To find the strain along [100] under uniaxial stress that gives Ta3N5 (Cmcm) a uniaxial stress of 3.5 GPa within 0.8 GPa, I ran PET-OMAD-S calculations in UPET. We can only run the calculations at -3, -1.5, +1.5 and +3 %.

The first run, at -1.5 %, gives -4.2 GPa.

The value so far is too low. Since more stretching needs more tensile stress, the next run was +1.5 %, which gave 3.8 GPa.

This meets the target of 3.5 GPa within the tolerance, and the search stops after two runs.